# Finding the biaxial strain in the (0001) plane that gives HgO (P3_221) a chosen minimum direct gap

Our task concerns HgO (P3_221). We look for the biaxial strain in the (0001) plane at which its minimum direct gap is 1.301 eV, within 0.004 eV. The calculations use LDA and run in FLEUR. The structures used here were not relaxed with the same method. They were relaxed beforehand with PBE+D3(BJ). Keep in mind that only a few settings are available. They are -1.5, -0.75, 0, +0.75 and +1.5 %.

Let us start with +0.75 %. The result is 1.288 eV. The target is higher than this. With only one run, the direction is unknown. So we also calculate at 0 %, which yields 1.252 eV.

The direction was wrong. We switch to +1.5 %, on the other side. This yields 1.308 eV. The settings +0.75 % and +1.5 % are neighbours. The target of 1.301 eV lies between their results. Neither result is within the tolerance, though. The closer one is +1.5 %, with 1.308 eV. A straight line between the two results reaches the target at about +1.24 %.